This section looks for the share of Cr replaced by Al that gives Cr2CdS4 (spinel) a transverse speed of sound of 3.09 km/s, within 0.02 km/s. All runs use PBE in the unnamed plane-wave code. Calculations are available only at 0, 25, 50, 75 and 100 %.

Run 1 is at 50 % and gives 2.97 km/s. This is below the target. A second point is needed to see the trend. At 25 % the value is 2.88 km/s. The last two runs define a straight line. It meets the target at about 83 %. The next run is at 75 %, the nearest available setting, and gives 3.05 km/s. The last step went the right way but not far enough. The next run is at 100 %, further on. It gives 3.10 km/s. This is within the tolerance. The search ends here. Interpolation between the runs puts exactly 3.09 km/s at about 95.0 %.

The following table repeats the runs from the text. Their order matches the order in which they were made.

\begin{tabular}{lr}
\hline
share replaced (\%) & transverse speed of sound (km/s) \\
\hline
50 & 2.97 \\
25 & 2.88 \\
75 & 3.05 \\
100 & 3.10 \\
\hline
\end{tabular}